Runs with SevenNet-0 in SevenNet 0.13.0 search for the biaxial strain in the (001) plane that brings the in-plane stress of YRe2SiC (Cmcm) to 2.797 GPa, within 0.400 GPa. The available settings are -2, -1, +1 and +2 %, and nothing in between can be run.

At -1 %, the first result is -2.118 GPa.
The value so far is too low. Since more stretching needs more tensile stress, the next setting is +2 %. It gives 3.761 GPa.
Between -1 % and +2 % the value crosses the target. A run at +1 %, which lies between, gives 1.947 GPa.
No setting hits the target. +1 % and +2 % are neighbours, and 2.797 GPa lies between their results, but neither result is within the tolerance. Closest is +1 %, with 1.947 GPa. A straight line between the two reaches 2.797 GPa at about +1.5 %.